The question was at which pressure the volume per atom of Cu2P2O7 (C2/m) reaches 10.556 Å³, within 0.060 Å³. I answered it with PBEsol calculations in VASP. Only 0, 3, 6 and 12 GPa are available as settings for these runs.

The run at 0 GPa came first, with 11.071 Å³. With the current value too high, and given that pressure lowers the volume per atom, the sensible next step was 3 GPa. It produced 10.684 Å³. Moving further in the same direction, to 12 GPa, gave 9.966 Å³. Going by a straight line through the last two points, about 4.6 GPa should hit the target. The nearest setting, 6 GPa, gave 10.398 Å³. Neither of the adjacent settings 3 GPa and 6 GPa gets within the tolerance, although 10.556 Å³ lies between what they give. The best of them is 3 GPa, with 10.684 Å³. By linear interpolation the target would be reached at about 4.3 GPa, which is not one of the available settings.